**Debye temperature among crystals that contain carbon**

The target is a Debye temperature of 438 K, within 9 K, among 9 crystals that contain carbon. Each candidate is calculated in turn with SevenNet-l3i5, using SevenNet.

Below, the volume per atom of each candidate is given as found in earlier calculations.

| candidate | structure | volume per atom (Å³) |
|---|---|---|
| Ti3SiC4 | P-43m | 12.6 |
| Hf3Ta3Al6C10 | P-3m1 | 11.6 |
| Zr3SiC4 | P-43m | 15.3 |
| Si3GeC2 | Imm2 | 13.7 |
| Hf8C5 | R-3m | 15.5 |
| ZrSi2Ge2C | Imm2 | 18.8 |
| HfTiTa4Nb2C8 | P-1 | 11.3 |
| TaMoAsC | P3m1 | 13.8 |
| Hf2Nb2CrC5 | R3m | 11.3 |

Among crystals that contain carbon, a larger volume per atom has mostly gone with a lower Debye temperature in earlier results, and the search uses this to choose.

Zr3SiC4 comes first. Its Debye temperature is 382 K. Since the result falls short of the target, TaMoAsC follows, its volume per atom being smaller at 13.8 Å³. The result is 367 K. TaMoAsC does not follow the rule of thumb: its result lies further from the target. The volume per atom is only part of the picture. With the result too low, Ti3SiC4 is chosen for its smaller volume per atom of 12.6 Å³. It returns 436 K. This crystal matches the target of 438 K and is the one that was looked for. The search ends after three runs.